**Searching crystals with the rock-salt structure for a crystal with the wanted minimum direct gap**

Among 9 crystals with the rock-salt structure, I look for one with a minimum direct gap of 2.68 eV, within 0.10 eV, calculating one candidate at a time with HSE06@PBE in GPAW. For the structures, I rely on relaxations done with PBE before the present calculations.

For each candidate, the mean atomic mass is already known. The table gives it.

| candidate | mean atomic mass (u) |
|---|---|
| CaTe | 83.84 |
| NaH | 12.00 |
| MgTe | 75.95 |
| BaTe | 132.47 |
| CaO | 28.04 |
| AgI | 117.39 |
| NaCl | 29.22 |
| LiBr | 43.42 |
| SrTe | 107.61 |

The choice follows a trend from earlier results for crystals with the rock-salt structure: a higher mean atomic mass mostly comes with a smaller minimum direct gap.

I start with NaH, which gives 5.75 eV.

Too high, so I move to a higher mean atomic mass. SrTe has 107.61 u and comes out at 3.33 eV.

Since the result lies above the target, I pick BaTe, whose mean atomic mass is higher at 132.47 u. It gives 2.72 eV.

This meets the target 2.68 eV within the tolerance, and the search ends with this crystal.